Suppose we need a surface energy of 0.63 J/m², within 0.03 J/m², and have 14 films that contain strontium to choose from. Using SevenNet-l3i5 in SevenNet, we calculate the surface energy of one candidate after another.

Here is the mean nearest-neighbour distance of each candidate, as found in earlier calculations.

| candidate | crystal structure | film | mean nearest-neighbour distance (Å) |
|---|---|---|---|
| BaSrHgAs2(11-20) | P3m1 | 4.6 Å | 2.85 |
| SrSc2HfGe2(100) | I4mm | 6.3 Å | 2.84 |
| K2Ba3Sr3(11-20) | R3m | 7.1 Å | 4.21 |
| SrTiO3(100) | I4/mcm | 5.5 Å | 1.98 |
| Na5SrCaP3(100) | I-4m2 | 9.9 Å | 2.94 |
| SrVN2(010) | P2_1/c | 11.0 Å | 1.99 |
| SrAuSi3(100) | I4mm | 6.7 Å | 2.62 |
| SrHfO3(001) | Pnma | 8.6 Å | 2.12 |
| BaSrTiO4(100) | I4mm | 3.9 Å | 2.09 |
| Sr2Si(010) | Pnma | 5.1 Å | 3.14 |
| Sr2TiO4(001) | I4/mmm | 18.8 Å | 2.14 |
| Sr2AgO4(001) | I4/mmm | 6.2 Å | 2.25 |
| Sr2TiSnO6(100) | P4/mbm | 8.5 Å | 2.05 |
| SrCu2O3(100) | Pmmn | 3.9 Å | 1.99 |

Earlier results show a rule for films that contain strontium: if the mean nearest-neighbour distance is larger, the surface energy is mostly lower. The choice follows this rule.

Candidate one is SrCu2O3(100), and its surface energy is 0.79 J/m². That is too high, so the next crystal should have a larger mean nearest-neighbour distance: Sr2AgO4(001), with 2.25 Å. It gives 0.58 J/m². A linear estimate from the last two results points to a mean nearest-neighbour distance near 2.19 Å. The closest remaining candidate is Sr2TiO4(001), at 2.14 Å, which gives 0.65 J/m². So this is the crystal we wanted, found after three runs.